Screening crystals that contain silicon by estimated Vickers hardness

The aim is to find, among 12 crystals that contain silicon, a crystal whose estimated Vickers hardness comes to 3.88 GPa within 0.50 GPa. The estimated Vickers hardness of one candidate at a time is calculated with GFN1-xTB in tblite 0.8.0.

The table below shows the volume per atom of every candidate, as known from earlier calculations.

\begin{tabular}{lrr}
\hline
candidate & structure & volume per atom (Å³) \\
\hline
Si3Sn & Cmcm & 24.23 \\
Si4SnC5 & Imm2 & 11.61 \\
Si8GeC & Imm2 & 19.57 \\
Si11Sn & Cm & 22.64 \\
Si5Ge6Sn & P3m1 & 23.85 \\
SiGe7 & P3m1 & 24.03 \\
SiC3 & Imm2 & 8.35 \\
Si6GeSn & R3m & 23.22 \\
Si2Ge2Sn & R3m & 24.67 \\
Si7Ge5 & P3m1 & 22.91 \\
Si5Sn & C2/m & 23.42 \\
Si4SnC5 & Cm & 11.60 \\
\hline
\end{tabular}

For crystals that contain silicon, earlier results show that the volume per atom and the estimated Vickers hardness mostly move in opposite directions, with a larger volume per atom usually meaning a lower estimated Vickers hardness. This pattern guided which candidates were tried.

Calculating SiGe7 first yields an estimated Vickers hardness of 5.15 GPa. Being above the target, this calls for a larger volume per atom. The next candidate is therefore Si2Ge2Sn, whose volume per atom of 24.67 Å³ leads to 4.08 GPa. This crystal is therefore the one the search was looking for, found after two runs.